Target: a minimum direct gap of 3.26 eV for MgTe (wurtzite), with a tolerance of 0.01 eV. We vary the strain along [11-20] under uniaxial stress and calculate each case with HSE06 in VASP. The available runs are at -3, -2, -1 and 0 % only.

The first calculation is at 0 %, and it gives 3.31 eV. The first run used an end of the available range and gave a value above the target. Only settings on one side remain, so -2 % is run next. It gives 3.26 eV. That is inside the tolerance. No further runs are needed.